## Identification of a crystal with a given density among crystals of space group R3m

Among 12 crystals of space group R3m, one is sought whose density equals 5.5 g/cm³ to within 0.1 g/cm³. Candidates are calculated in turn with r2SCAN+rVV10, using VASP.

Known in advance for all candidates is the mean atomic mass, as listed here:

```
candidate,mean atomic mass (u)
SiPbTeC,93.7
SnP,74.8
Ga2GeTe4,103.2
AsPTe2Se,88.0
InSbAsP,85.6
GaInTe2,109.9
ScGeSbS4,52.5
NbGaC2,46.7
Al2SbAs,62.7
ScInTeSe2,89.1
As2Te2S,87.4
Al2PN,24.7
```

Earlier results for crystals of space group R3m show that those with a higher mean atomic mass mostly have a higher density. This guides the choice of candidates. The first calculation concerns Al2PN, and the result is 2.8 g/cm³. Since the value is too low, ScInTeSe2 is calculated next, its mean atomic mass (89.1 u) being higher. The result is 5.5 g/cm³. This crystal therefore meets the requirement, and the search ends.